For RbBr (rock salt), we seek the biaxial strain in the (001) plane giving a minimum direct gap of 6.76 eV, with a tolerance of 0.01 eV, from G0W0@PBE calculations carried out in ABINIT 10.8.3. Structural relaxation had been carried out with PBEsol before the present calculations. Calculations are available only at -1.6, -0.8, 0, +0.8 and +1.6 %.

The calculation at 0 %, the starting point, gives 6.79 eV.

The result lies above the target. To establish the direction, a second run at +0.8 % is needed, and it gives 6.76 eV. With this, the search for 6.76 eV is complete after two runs.